Which of 14 sheets that contain chlorine has a minimum direct gap of 6.2 eV within 0.2 eV? The minimum direct gap is calculated with LDA in CP2K, one candidate at a time.

Values of mean nearest-neighbour distance for all candidates, taken from earlier calculations, are as follows.

```
candidate	form	mean nearest-neighbour distance (Å)
ZnHgCl4	single layer	2.4680
AlClO	2 layers	1.9910
CdBiClO2	single layer	2.2152
ScAlCl6	single layer	2.3253
ZrCl2	single layer	2.5724
CuSbPCl	single layer	2.4714
ZrNCl	3 layers	2.3061
MgCl2	single layer	2.4994
Bi2PICl2	single layer	2.7214
ScTeCl	single layer	2.6798
SbTeCl	single layer	2.8736
AsTeCl	single layer	2.6990
MgZnCl4	single layer	2.4402
YTeCl	single layer	2.8319
```

For sheets that contain chlorine, earlier results indicate that the minimum direct gap is mostly smaller where the mean nearest-neighbour distance is larger. This guides the choice. The search begins with ZnHgCl4, with a minimum direct gap of 2.6 eV. A smaller mean nearest-neighbour distance should raise the result, so CdBiClO2 (2.2152 Å) is calculated next, giving 3.2 eV. Too low. The next candidate has a smaller mean nearest-neighbour distance: AlClO, at 1.9910 Å, gives 6.2 eV. This is the crystal sought, and the search ends.